**Screening chlorine-doped crystals for a target maximum gap near the Fermi level**

Which of 9 chlorine-doped crystals has a maximum gap near the Fermi level of 3.37 eV, within 0.10 eV? The maximum gap near the Fermi level is calculated with LDA in the unnamed code, one candidate at a time.

Known change in volume per atom of the candidates, from earlier calculations, is listed below.

```
candidate    crystal structure                                                                 defect  change in volume (%)
Y2O3                      R-3c                                             Cl-doped, cell of 30 atoms                  3.84
Cs2Nb2I3Br3               Amm2                                             Cl-doped, cell of 30 atoms                 -1.29
Li3PSeS3                    Cm                                             Cl-doped, cell of 64 atoms                  0.18
In2O3                     Pbcn                                             Cl-doped, cell of 40 atoms                  3.52
La2O3                     C2/m  Cl-doped, −2.4% biaxial strain in the (10-10) plane, cell of 40 atoms                  3.34
W2Se3S                    P3m1                                             Cl-doped, cell of 24 atoms                 -0.68
ZnO                   wurtzite                                             Cl-doped, cell of 36 atoms                  3.73
Be2Cd2HgTe5                R3m                                             Cl-doped, cell of 30 atoms                 -2.45
LaYO3                    P-3m1                                             Cl-doped, cell of 30 atoms                  3.84
```

Among chlorine-doped crystals, a larger change in volume per atom has mostly gone with a larger maximum gap near the Fermi level in earlier results, and the choice follows this.

Calculated first, Cl-doped Li3PSeS3 has a maximum gap near the Fermi level of 1.06 eV.

The result falls short, so the search moves to a larger change in volume per atom: Cl-doped Y2O3 (3.84 %) yields 4.31 eV.

On a straight line through the last two points, the target lies near a change in volume per atom of 2.78 %. Cl-doped La2O3 (3.34 %) is nearest and yields 3.39 eV.

With this result the search is complete: this crystal meets 3.37 eV.